To find the share of Zn replaced by Cd at which Mg3ZnO4 (R-3m) has a lattice parameter a of 3.05 Å (within 0.01 Å), I did a series of MACE-MPA-0 runs with MACE 0.3.16. Bear in mind that the only settings available for runs are 0, 33.3, 66.7 and 100 %.

At 100 %, the starting point, the result was 3.09 Å. The first run used a setting at one end of the range, and its result was too high. That leaves only the settings on one side, so I tried 33.3 % next, which gave 3.05 Å. That falls within the tolerance, so no further runs were needed.